For PtS (P4_2/mmc), we search for the pressure that gives a minimum direct gap of 0.577 eV within 0.007 eV, using PBEsol in Quantum ESPRESSO. A run is possible at 0, 3, 6 and 12 GPa, and at no setting in between or beyond.

Starting at 0 GPa, the calculation gives 0.524 eV. A value that is too low at the outermost setting leaves only one direction open. The search therefore tries 6 GPa next and obtains 0.615 eV. A linear estimate from the last two runs puts the target near 3.5 GPa. We run at 3 GPa, the closest setting available, and obtain 0.574 eV. That matches the target of 0.577 eV within the tolerance, and the search ends after three runs.

The following table records all runs from this section in the order they ran.

| pressure (GPa) | minimum direct gap (eV) |
|---|---|
| 0 | 0.524 |
| 6 | 0.615 |
| 3 | 0.574 |